To find a crystal among 14 crystals of space group I-4m2 whose minimum direct gap is 2.0 eV, within 0.1 eV, we run AM05 calculations in SIESTA 5.4.2 for one candidate at a time.

Earlier calculations provide the formation energy of each candidate, and we list these values here.

| candidate | formation energy (eV/atom) |
|---|---|
| TiSiO4 | -2.818 |
| MgZn4O5 | -1.682 |
| NbGaO4 | -2.353 |
| NbInO4 | -2.258 |
| TiSnO4 | -2.235 |
| Mg4SbNCl2 | -0.855 |
| Zn5TeSe2S2 | -0.553 |
| NaLiLu2O4 | -2.908 |
| Mg4AsNCl2 | -0.997 |
| Zn4CdO5 | -1.356 |
| Mg4PNCl2 | -1.018 |
| NbAlO4 | -2.832 |
| Sc2AlInN4 | -1.287 |
| Al3Sb2As | -0.175 |

Since earlier results for crystals of space group I-4m2 show that a higher formation energy mostly goes with a smaller minimum direct gap, this trend serves as a guide in the search.

For MgZn4O5, the first candidate, the result is 1.2 eV. Since the result is too low, we move to NbGaO4, whose formation energy of -2.353 eV/atom is lower. Its result is 2.0 eV. This crystal is the one we were looking for, found after two runs.